At what thickness of a film with (001) faces does the electron affinity of MgO (rock salt) come to 1.75 eV within 0.02 eV? I determined this with LDA calculations in Quantum ESPRESSO. The available runs cover 4.2, 6.2, 8.3 and 10.4 Å and nothing in between.

I start at 4.2 Å and get 2.10 eV. My first run used a setting at one end of the available range, and the value came out too high. That left only the settings on one side. I ran 6.2 Å next, and it gave 1.90 eV. Right direction, but not far enough. At 8.3 Å the result is 1.80 eV. The last step went the right way but not far enough, so I go further, to 10.4 Å. It gives 1.75 eV. That is close enough, so no further runs were needed.